Dependence of the volume per atom of Si3Ge3Sn2 (Pm) on biaxial strain in the (001) plane

The biaxial strain in the (001) plane is sought at which Si3Ge3Sn2 (Pm) has a volume per atom of 26.594 Å³, with a tolerance of 0.100 Å³. Calculations with PBE in CP2K decide the question. Calculations are available only at the following settings: -2.4, -1.2, 0, +1.2 and +2.4 %.

Starting at 0 %, the result is 25.564 Å³. The current result is too low, and stretching a crystal usually gives it more volume. The search therefore moves to +1.2 %. Result: 26.037 Å³. The linear estimate based on the last two runs is +2.6 %. At +2.4 %, the nearest setting available, the result is 26.527 Å³. With this result the target of 26.594 Å³ is reached within the tolerance, and the search stops.